Which of the 14 crystals of space group Cmcm has an electronic permittivity of 3.814, to within 0.200? Calculations with PBEsol in Quantum ESPRESSO answer this, taking one candidate at a time. Known minimum direct gap of the candidates (earlier calculations):

```json
[
  {"candidate": "KAgO2", "minimum direct gap (eV)": 1.44},
  {"candidate": "RbAuSe", "minimum direct gap (eV)": 1.96},
  {"candidate": "NaMgF3", "minimum direct gap (eV)": 6.73},
  {"candidate": "NaBF4", "minimum direct gap (eV)": 8.26},
  {"candidate": "CsAgO", "minimum direct gap (eV)": 1.45},
  {"candidate": "KAuO2", "minimum direct gap (eV)": 1.95},
  {"candidate": "CsCu2I3", "minimum direct gap (eV)": 1.85},
  {"candidate": "CsKCl2", "minimum direct gap (eV)": 4.57},
  {"candidate": "BaO2", "minimum direct gap (eV)": 2.76},
  {"candidate": "CaSO4", "minimum direct gap (eV)": 6.60},
  {"candidate": "CsAu2Br3", "minimum direct gap (eV)": 1.40},
  {"candidate": "PbBiClO2", "minimum direct gap (eV)": 1.95},
  {"candidate": "MgGeO3", "minimum direct gap (eV)": 2.79},
  {"candidate": "BiCN2F", "minimum direct gap (eV)": 1.51}
]
```

Earlier results for crystals of space group Cmcm show that those with a larger minimum direct gap mostly have a lower electronic permittivity. This guides the choice of the next candidate. Run 1: KAgO2, 4.045. Too high. Next: CsCu2I3, with a larger minimum direct gap (1.85 eV). Result: 4.704. For CsCu2I3 the value departs from the target against the expected trend. Factors other than the minimum direct gap evidently contribute, and the search proceeds. Since the value lies above the target, MgGeO3 is chosen for its larger minimum direct gap of 2.79 eV. It yields 4.000. This crystal is the one sought, and the search ends after three runs.